Which of 15 crystals of space group Pmmm has a net spin moment per atom of 1.206 μB, within 0.060 μB? We calculate the net spin moment per atom for one candidate at a time, with PBE in CP2K 2026.2. The structures themselves were relaxed with PBEsol, not with the method used for the values.

Earlier calculations give the density of states near the Fermi level of each candidate:

```
candidate    DOS within 0.2 eV of the Fermi level (states/eV per atom)
CdFePb2O4                                                         0.26
CaFePb2O4                                                         0.25
Al4CoNi2Ru                                                        0.34
SrCaMn2O5                                                         0.11
Al4Co2NiAg                                                        0.39
Mn2Ni4PdPt                                                        0.81
Mn2NClF2                                                          0.47
Fe2Ni2CuPt3                                                       0.79
MgFePb2O4                                                         0.24
KHf2FeO6                                                          0.24
NbCoNiIr                                                          0.55
Mn2AlAu                                                           0.74
Fe2PdPt                                                           0.63
Cr2NClF2                                                          0.33
FeNiPdRh                                                          0.71
```

Among crystals of space group Pmmm, a higher density of states near the Fermi level mostly goes with a larger net spin moment per atom, according to earlier results. This helps us choose. The first candidate is Cr2NClF2, with a net spin moment per atom of 0.775 μB. Too low. We pick a crystal with a higher density of states near the Fermi level, NbCoNiIr (0.55 states/eV per atom), and get 0.164 μB. This is a step in the wrong direction: NbCoNiIr breaks the rule of thumb. More than density of states near the Fermi level matters here, and we keep looking. Since the value is too low, the next candidate has a higher density of states near the Fermi level: Mn2Ni4PdPt with 0.81 states/eV per atom, giving 1.215 μB. So this is the crystal we wanted, found after three runs.